We want to find the share of Te replaced by Se at which BeCu2GeTe4 (I-4) has a formation energy of -0.28 eV/atom, within 0.01 eV/atom. The runs are done with r2SCAN+D3(BJ) in the unnamed code. Keep in mind that calculations are available only at 0, 25, 50, 75 and 100 %, so the answer has to be one of these settings.

We start at 75 % and obtain -0.36 eV/atom. Too low. To learn which direction helps, we make a second run at 50 % and obtain -0.28 eV/atom. That is within the tolerance, which ends the search after two runs.